# Finding a crystal with a set electron affinity among films with (11-20) faces

Which of 14 films with (11-20) faces reaches an electron affinity of 4.42 eV? A deviation of up to 0.10 eV is accepted. The candidates are calculated one after the other, using PBE in VASP. Before these calculations, all structures were relaxed with PBEsol.

Earlier calculations give the band gap for every candidate. The table lists them.

| candidate | crystal structure | film | band gap (eV) |
|---|---|---|---|
| CaScTlN2(11-20) | R3m | 3.4 Å | 1.0 |
| Al2CS(11-20) | P3m1 | 3.4 Å | 1.9 |
| Ge3Sn(11-20) | P3m1 | 4.2 Å, H-capped | 2.5 |
| Si3Ge2Sn(11-20) | P3m1 | 6.0 Å, H-capped | 1.5 |
| TlBiS2(11-20) | R-3m | 8.2 Å | 1.5 |
| AlIn2As3(11-20) | P3m1 | 4.2 Å | 1.7 |
| Na2HCl(11-20) | R-3m | 3.7 Å | 3.5 |
| ZnHg4Se5(11-20) | R3m | 6.4 Å | 0.9 |
| Li2NbBiO6(11-20) | R-3 | 5.2 Å | 1.2 |
| NaNbO3(11-20) | R3c | 8.2 Å | 2.8 |
| InN(11-20) | wurtzite | 10.6 Å | 0.4 |
| MnZnSe2(11-20) | P3m1 | 8.1 Å | 0.5 |
| AlGaB2N4(11-20) | P3m1 | 7.2 Å | 2.2 |
| Ca2IN(11-20) | R-3m | 3.8 Å | 1.4 |

Earlier results cover films with (11-20) faces. Within this group, the electron affinity is mostly smaller when the band gap is larger. This trend guides the next choice.

1. Run 1: InN(11-20). Result: 4.93 eV.
2. Too high. The next pick is ZnHg4Se5(11-20), whose band gap is larger, at 0.9 eV. It gives 4.45 eV.

This crystal matches the target of 4.42 eV. The search is complete after two runs.